**A screen of crystals of three elements by effective electron mass**

To find which of 12 crystals of three elements reached an effective electron mass of 0.704 mₑ, within 0.030 mₑ, candidates were calculated singly with PBEsol in VASP 6.6.1.

Below are the candidates together with their minimum direct gap, as found in earlier calculations.

```
candidate                  minimum direct gap (eV)
NaLi2F3 (Immm)                                 7.5
Cs2Sn2O3 (R-3m)                                0.8
SiSn3O8 (R-3)                                  1.4
NaIn5S8 (F-43m)                                0.4
Ga3InN4 (R3m)                                  0.6
Mg2Zn5O7 (R3m)                                 0.9
GeSeS (P1)                                     1.9
CaSiO3 (cubic perovskite)                      4.9
MgZn3Se4 (P-4m2)                               1.5
ZrTi3O8 (Immm)                                 2.1
Ge3CO8 (C2)                                    3.4
Al4BiSb3 (Cm)                                  0.7
```

Among crystals of three elements, a larger minimum direct gap had mostly gone together with a larger effective electron mass in earlier results. The search made use of this.

The search began with Mg2Zn5O7, which gave 0.197 mₑ. Too low, and the search moved to a larger minimum direct gap, choosing CaSiO3 (4.9 eV), which gave 0.383 mₑ. Since the value was below the target, NaLi2F3 was tried next, with a larger minimum direct gap of 7.5 eV. The result was 0.713 mₑ. That was close enough to 0.704 mₑ, so this crystal was the one the search had been looking for. It took three runs.